Among 11 crystals that contain tin, which reaches a minimum direct gap of 3.70 eV to within 0.10 eV? Calculations with VASP 6.6.1 at the r2SCAN level, one crystal at a time, decide it.

Each candidate's formation energy, from earlier calculations:

| candidate | structure | formation energy (eV/atom) |
|---|---|---|
| Ga2SnTe | I-42d | -0.19 |
| MgSn2O3 | Cmm2 | -1.76 |
| K2Sn2O3 | R-3m | -1.63 |
| Sn2Pb3S5 | C2/m | -0.56 |
| BaSnS2 | P2_1/c | -1.51 |
| ZrHfSn2O8 | P422 | -2.78 |
| ZrHf2SnO8 | I-42m | -3.34 |
| SiGe2SnO8 | C2/m | -2.04 |
| Sn2Sb2Te3S2 | Cm | -0.18 |
| ZrHfSn2O8 | Pm | -2.78 |
| SnCO4 | P321 | -0.80 |

The choice is guided by earlier results for crystals that contain tin: where the formation energy is higher, the minimum direct gap is mostly smaller. We start with K2Sn2O3, which gives 1.35 eV. Too low. Next is ZrHf2SnO8, with the lower formation energy of -3.34 eV/atom, giving 4.51 eV. Since the value is too high, we pick ZrHfSn2O8 (P422) with its higher formation energy (-2.78 eV/atom) and obtain 3.68 eV. ZrHfSn2O8 (P422) meets the target with 3.68 eV, after three runs.